**Biaxial strain in the (001) plane and the mean nearest-neighbour distance of LaFePtGe2 (I-4m2)**

For LaFePtGe2 (I-4m2), the question was at which biaxial strain in the (001) plane its mean nearest-neighbour distance would equal 2.6592 Å, within 0.0020 Å. It was answered with PBE calculations run in GPAW. The calculations could be set up only at the following settings: -3, -1.5, 0, +1.5 and +3 %.

At -3 %, the first result was 2.6359 Å. At this point the result was too low. It is known that stretching a crystal usually moves its atoms apart, so the search moved to -1.5 %. This gave 2.6461 Å. A straight line through the last two runs reached the target at about +0.4 %. The nearest available setting was 0 %, which gave 2.6600 Å. That value was close enough to 2.6592 Å, and the search stopped there, having taken three runs.